A substitution energy of 6.36 eV, within 0.30 eV, is looked for among 15 point defects in crystals that contain aluminium. Candidates are calculated singly with PET-OMat-S in UPET. From earlier calculations, the following values of change in volume per atom are available for the candidates:

| candidate | crystal structure | defect | change in volume (%) |
|---|---|---|---|
| AlAs | zinc blende | Zn-doped, cell of 32 atoms | 0.032 |
| AlGa2InP4 | P-42m | Si-doped, cell of 32 atoms | -0.675 |
| AlAgTe2 | I-42d | Hg-doped, cell of 32 atoms | 1.121 |
| ScAl2InN4 | I-4 | Pb-doped, cell of 32 atoms | 1.065 |
| ScAlO3 | R32 | Pb-doped, cell of 40 atoms | 3.896 |
| Nb3Al | Pm-3n | Fe-doped, cell of 32 atoms | -0.927 |
| KNa3Al2In2 | P-4m2 | Tl-doped, cell of 32 atoms | 0.515 |
| AlInHgSe2S2 | C2 | Sb-doped, cell of 35 atoms | 0.577 |
| TaNbAl6 | Cmmm | Ge-doped, cell of 32 atoms | -0.024 |
| TaAlCo2 | Heusler | Hg-doped, cell of 32 atoms | 1.263 |
| MgAl2O4 | R3m | Hg-doped, cell of 28 atoms | 5.823 |
| Ga3AlAs4 | P-4m2 | Ge-doped, +1% biaxial strain in the (001) plane, cell of 32 atoms | 0.246 |
| Al5InN6 | Cm | Ga-doped, cell of 24 atoms | 0.784 |
| GaAl3N4 | Cm | Ge-doped, cell of 32 atoms | -0.583 |
| Al7Co | P2/m | Ga-doped, cell of 32 atoms | 0.233 |

The candidates were chosen with the help of a trend seen in earlier results for point defects in crystals that contain aluminium: where the change in volume per atom is larger, the substitution energy is mostly higher as well.

For Hg-doped AlAgTe2, the first candidate, a substitution energy of 1.06 eV is calculated. With the result below the target, Hg-doped MgAl2O4 is calculated next, as its change in volume per atom of 5.823 % is larger. This yields 7.62 eV. Too high a value is found, so the search moves to a smaller change in volume per atom. For Pb-doped ScAlO3, with 3.896 %, 6.48 eV is obtained. This crystal matches the target of 6.36 eV within the tolerance and is taken as the result of the search.